### Search among films that contain oxygen for a given ionisation energy

Which of 10 films that contain oxygen has an ionisation energy of 6.599 eV, within 0.200 eV? We calculate the ionisation energy for one candidate at a time with HSE06 in VASP 6.6.1. The structures used here come from an earlier relaxation with r2SCAN.

The table lists the band gap of each candidate from earlier calculations.

| candidate | crystal structure | film | band gap (eV) |
|---|---|---|---|
| Zn2AgBO4(100) | I-42m | 11.8 Å | 2.1 |
| TiO2(100) | rutile | 9.2 Å | 4.0 |
| SnO2(0001) | P3_221 | 6.3 Å | 2.9 |
| SrBi2O6(11-20) | P-31m | 8.4 Å | 2.3 |
| ZrTiO4(001) | C2/m | 21.7 Å | 4.1 |
| LiTaO2(11-20) | P6_3/mmc | 7.2 Å | 0.6 |
| KTcO4(001) | I4_1/a | 6.3 Å | 4.9 |
| ZnCdO2(010) | Cm | 8.5 Å | 2.1 |
| ScTaO4(010) | P-1 | 10.2 Å | 3.4 |
| HfSiO4(100) | P-42_1m | 9.0 Å | 6.4 |

Among films that contain oxygen, a larger band gap mostly goes with a higher ionisation energy. Earlier results show this, and the search uses it.

The first candidate is TiO2(100). Its ionisation energy comes out as 8.691 eV. The result is above the target. Next is ZnCdO2(010), whose band gap is smaller, at 2.1 eV. It gives 6.731 eV. This crystal is the match. The search took two runs.